We want the biaxial strain in the (0001) plane at which Ta2Nb2CN3 (P-6m2) has a volume per atom of 11.15 Å³, within 0.01 Å³. To find it, runs are made with SevenNet-l3i5 in SevenNet. The choice of settings is limited to -0.8, 0, +0.8 and +1.6 %, and no further values can be calculated.

Starting at -0.8 %, we obtain 11.07 Å³. As things stand the result is too low. We know that stretching a crystal usually gives it more volume, and this points towards +0.8 %. That setting gives 11.22 Å³. From the last two runs, a linear estimate places the target near +0.05 %. The run at 0 %, the nearest available, yields 11.15 Å³. The value lies inside the tolerance, so the search finishes with three runs.